We search 10 crystals of three elements for a minimum direct gap of 1.4 eV, allowing a tolerance of 0.1 eV. Each candidate is treated individually with SIESTA 5.4.2 at the PBE level. The following table gives the volume per atom of the candidates, taken from previous calculations.

```
candidate              volume per atom (Å³)
SrAs2O6 (P-31m)                      13.312
HfNiSi (half-Heusler)                16.117
Al4As3P (P-43m)                      23.074
LaAlO3 (P6_3/mmc)                    13.966
ZnPtF6 (R-3)                         12.947
LiTaO3 (P4/mbm)                      11.584
HfTiO4 (Pnc2)                        11.554
Li2Ge2O5 (Ccc2)                      13.226
Al3BAs4 (R3m)                        21.452
K4ZnP2 (R-3m)                        34.133
```

For crystals of three elements, prior data suggest that the volume per atom and the minimum direct gap move in opposite directions: a larger volume per atom mostly coincides with a smaller minimum direct gap. This relation is used to guide the search.

The first candidate is K4ZnP2, with a calculated minimum direct gap of 1.1 eV. This result is too low, so a crystal with a smaller volume per atom is chosen next: Al4As3P, with a volume per atom of 23.074 Å³. It gives 1.4 eV. Its result meets the target of 1.4 eV, so this is the crystal that was looked for.